## How share of Cu replaced by Ag controls the volume per atom of CuCl (zinc blende)

For CuCl (zinc blende), the volume per atom depends on share of Cu replaced by Ag. Which value gives 27.51 Å³, within 0.40 Å³? PBE calculations in VASP decide. Each run must use one of the listed settings. These are 0, 25, 50, 75 and 100 %.

Run one is at 25 %. It yields 21.69 Å³. This falls short of the target. A single point cannot show the way. At 0 %, the second run gives 19.96 Å³. That step went the wrong way. So 50 %, on the other side, comes next. It gives 23.44 Å³. Closer, but not there. A run further on, at 100 %, gives 27.71 Å³. It meets the tolerance. In total the search took four runs. An interpolation between runs suggests exactly 27.51 Å³ at roughly 97.7 %.

The next table collects the runs described above. Their order is the order in which they were made.

| share replaced (%) | volume per atom (Å³) |
|---|---|
| 25 | 21.69 |
| 0 | 19.96 |
| 50 | 23.44 |
| 100 | 27.71 |